# Finding a crystal with a chosen density of states near the Fermi level among crystals that contain calcium

Which of 11 crystals that contain calcium had a density of states near the Fermi level of 0.479 states/eV per atom, within 0.020 states/eV per atom? To find out, we calculated the density of states near the Fermi level of one candidate at a time, using r2SCAN in the unnamed plane-wave code. The following table shows the mean nearest-neighbour distance for each candidate, taken from earlier calculations.

```
candidate           mean nearest-neighbour distance (Å)
CaAu5 (F-43m)                                    2.9095
SrCaNb2O6 (P4/mmm)                               2.1738
Ca3Hg2 (P4/mbm)                                  3.2352
CaIn2 (P6_3/mmc)                                 3.0323
Ca2VO4 (I4/mmm)                                  2.0043
CaCdGeSe3 (P-6)                                  2.6812
CaSn (Cmcm)                                      3.0861
CaHgCl3 (R3c)                                    2.7799
CaLiY6 (P-6m2)                                   3.5627
CaCoNiSn2 (I-4m2)                                2.6829
Ca6SiBiN2 (Fm-3m)                                2.6164
```

From earlier results we knew that, for crystals that contain calcium, the density of states near the Fermi level mostly rose with the mean nearest-neighbour distance. So when we needed a higher density of states near the Fermi level, we looked at candidates with a larger mean nearest-neighbour distance. We began with CaCoNiSn2 and obtained a density of states near the Fermi level of 0.500 states/eV per atom. Too high. We moved to a crystal with a smaller mean nearest-neighbour distance and chose Ca6SiBiN2, at 2.6164 Å. Its result was 0.489 states/eV per atom. This was the crystal we had been looking for, so the search stopped here.